# Screening crystals of space group R-3 for a chosen mean nearest-neighbour distance

Goal: among 10 crystals of space group R-3, find one whose mean nearest-neighbour distance is 2.076 Å within 0.010 Å. Calculations use r2SCAN in VASP, one crystal at a time. We already have the mean atomic mass for each crystal, listed below.

| candidate | mean atomic mass (u) |
|---|---|
| CsAsF6 | 40.2 |
| BaSnB2O6 | 37.4 |
| CsSbF6 | 46.1 |
| MnSnO3 | 44.3 |
| CsBiF6 | 57.0 |
| CoSnO3 | 45.1 |
| CaLa2TiO6 | 46.2 |
| V6WN7 | 42.0 |
| Ta3Nb3GaPt | 135.8 |
| BaSnO3 | 60.8 |

Among crystals of space group R-3, mean atomic mass and mean nearest-neighbour distance mostly rise together: a higher mean atomic mass tends to mean a larger mean nearest-neighbour distance. This guides our choice.

We start with V6WN7, which gives 2.018 Å.

This is too low, so we pick a crystal with a higher mean atomic mass: CaLa2TiO6, at 46.2 u. It gives 2.081 Å.

This is the crystal we wanted. We stop here.